NaMnF4 (P2_1/c): finding the biaxial strain in the (001) plane that gives the wanted density

This page records a search for the biaxial strain in the (001) plane that brings the density of NaMnF4 (P2_1/c) to 3.09 g/cm³ (tolerance 0.01 g/cm³), using PET-OMat-S in UPET 0.3.1. Runs are possible at 0, +1, +2 and +3 % and at no other settings.

Starting at +2 %, I get 3.05 g/cm³.

The result so far is too low. Since stretching a crystal usually lowers its density, I moved to +1 %, which gives 3.09 g/cm³. The target of 3.09 g/cm³ is met within the tolerance, and the search stops.